To find the pressure that brings the change in volume per atom of LuNbO4 (P-4m2) to -4.56 % (tolerance 0.20 %), we ran a series of r2SCAN calculations in VASP. Only the settings 2.5, 5, 7.5 and 10 GPa are accessible in the present set of runs.

At 7.5 GPa, the initial calculation yields -3.63 %. To establish a direction after this too-high value, we calculated at 5 GPa, obtaining -2.50 %. From a straight line through the two most recent points, the target lies at roughly 9.6 GPa. At 10 GPa, the closest setting available, we obtain -4.65 %. The result agrees with the target of -4.56 % within the tolerance, so the search stopped here.

For completeness, the table below gives every run described above in chronological order.

| pressure (GPa) | change in volume (%) |
|---|---|
| 7.5 | -3.63 |
| 5 | -2.50 |
| 10 | -4.65 |